The aim is to find, among 12 crystals of space group Imm2 that contain copper, a crystal whose longitudinal speed of sound is 5.194 km/s within 0.060 km/s. We calculate one candidate after another, using MACE-MPA-0 in MACE 0.3.16.

Each candidate comes with a known mean atomic mass, as listed below.

| candidate | mean atomic mass (u) |
|---|---|
| Mg2Cu3O5 | 31.92 |
| Al3CoCu3 | 47.22 |
| CoCu3 | 62.39 |
| AlCuAg | 66.13 |
| Co2NiCu | 60.03 |
| CeZnCu | 89.68 |
| NiCuRu | 74.44 |
| Zn4CuO5 | 40.51 |
| CoNi2Cu4 | 61.50 |
| Zn6CuO7 | 40.56 |
| NaLi3Cu4O4 | 30.17 |
| CoCu3Ag | 71.49 |

Among crystals of space group Imm2 that contain copper, a higher mean atomic mass has mostly gone together with a lower longitudinal speed of sound in earlier results. This helps us decide which candidate to try.

For the first candidate, Al3CoCu3, the calculation gives 5.395 km/s.

Too high, so we move to a higher mean atomic mass and try CoNi2Cu4 (61.50 u). Its result is 5.217 km/s.

So this is the crystal in question, and no further candidates need to be checked.